Selection among crystals with the Heusler structure by elastic constant C12

Among 9 crystals with the Heusler structure, one with an elastic constant C12 of 22.60 GPa, within 5.00 GPa, was searched for by calculating candidates one by one with PBEsol in VASP. For each candidate, the table below lists the mean nearest-neighbour distance from earlier calculations.

\begin{tabular}{lr}
\hline
candidate & mean nearest-neighbour distance (Å) \\
\hline
CrBe2Co & 2.291 \\
KLi2Sb & 3.087 \\
Li2CuSb & 2.706 \\
HfAlNi2 & 2.605 \\
TaAlRu2 & 2.652 \\
MgCdAg2 & 2.852 \\
HfRu2Sn & 2.756 \\
TiZnNi2 & 2.508 \\
Ca2AuP & 3.052 \\
\hline
\end{tabular}

Among crystals with the Heusler structure, a larger mean nearest-neighbour distance has mostly gone with a lower elastic constant C12 in earlier results. The search was guided by this relation. For HfAlNi2, the first candidate, the calculated elastic constant C12 is 143.29 GPa. Being too high, the value calls for a larger mean nearest-neighbour distance. For Ca2AuP, with 3.052 Å, the result is 25.65 GPa. With this result within the tolerance, the crystal meets the target of 22.60 GPa, and no further candidates were examined.